For ScAl (CsCl type), we are looking for the biaxial strain in the (001) plane that gives a mean nearest-neighbour distance of 2.935 Å within 0.001 Å. Each run is a MACE-MPA-0 calculation in MACE. The available settings are -1.5, -1, -0.5 and 0 %, and nothing in between can be run.

At -1 %, the starting point, the result is 2.931 Å.

So far the result is too low. Since stretching a crystal usually moves its atoms apart, we moved to -0.5 % next, and that gave 2.935 Å. That result falls inside the tolerance, which completes the search.